Using PET-MAD-S 1.6 in UPET, we calculate the volume per atom of 10 crystals that contain indium one at a time until one reaches 15.6 Å³, within 0.7 Å³. The known mean atomic mass of each candidate is shown below.

| candidate | structure | mean atomic mass (u) |
|---|---|---|
| ScGa2InO6 | R3 | 39.5 |
| InAu2Pd | P4/mmm | 153.8 |
| AlGaInAs3 | C222_1 | 72.7 |
| AlGaIn2N4 | Pmm2 | 47.8 |
| In4SbAs2P | R3m | 95.2 |
| In2TeS2 | I4/mmm | 84.3 |
| Al5In | P2/m | 41.6 |
| AlGaInN3 | Pmm2 | 42.3 |
| AlIn5AsPN4 | Cm | 63.6 |
| In4Sb2AsP | P222 | 101.1 |

Within crystals that contain indium, earlier results link a higher mean atomic mass to a larger volume per atom in most cases, which offers a guide for the search.

A first calculation on In4Sb2AsP yields 30.8 Å³.

This is too high, so a crystal with a lower mean atomic mass is chosen next: ScGa2InO6, with a mean atomic mass of 39.5 u. It gives 10.8 Å³.

Fitting a straight line to the last two results places the target at a mean atomic mass of about 54.3 u. Among those left, AlGaIn2N4 with 47.8 u comes closest, and the calculation returns 12.5 Å³.

From a linear estimate based on the last two results, the target should lie at a mean atomic mass near 62.9 u. The nearest remaining candidate, AlIn5AsPN4 at 63.6 u, gives 17.7 Å³.

After four runs, the search closes without finding the crystal it was looking for. Judging from the results and the guiding rule, that crystal should have a mean atomic mass somewhere between 47.8 u and 63.6 u, yet no remaining candidate lies in this interval. The nearest value obtained was 17.7 Å³, for AlIn5AsPN4.